Take 9 crystals that contain cobalt. We're looking for a volume per atom of 11.105 Å³, to within 0.200 Å³. We compute one candidate at a time, with PET-OMAD-S in UPET. We don't have to calculate the mean atomic mass. It's already known for every candidate:

```
candidate  structure  mean atomic mass (u)
HfCo2Si2      I4/mmm                  70.5
Be5Co          F-43m                  17.3
LaCo2Ge2      I4/mmm                  80.4
MgCo6P4        P-6m2                  45.6
CoPdSbAs        Pmm2                  90.5
Al4Co3Os       Im-3m                  59.4
TaCo2Ir       P4/mmm                 122.8
CoNiGe2       Pmc2_1                  65.7
CoMo2       fluorite                  83.6
```

Earlier results for crystals that contain cobalt show a pattern. Those with a higher mean atomic mass mostly have a larger volume per atom. We use that to pick the next candidate.

The first run is TaCo2Ir, and it gives 12.677 Å³. Above target. Next is CoMo2, whose mean atomic mass is lower, at 83.6 u. We get 15.263 Å³. The rule of thumb didn't hold for CoMo2. Its result is further from the target. The mean atomic mass alone doesn't decide it. We carry on. As the result was too high, MgCo6P4 followed, with a lower mean atomic mass of 45.6 u. It gave 11.007 Å³. That does it. The value for MgCo6P4 is 11.007 Å³, within range of 11.105 Å³.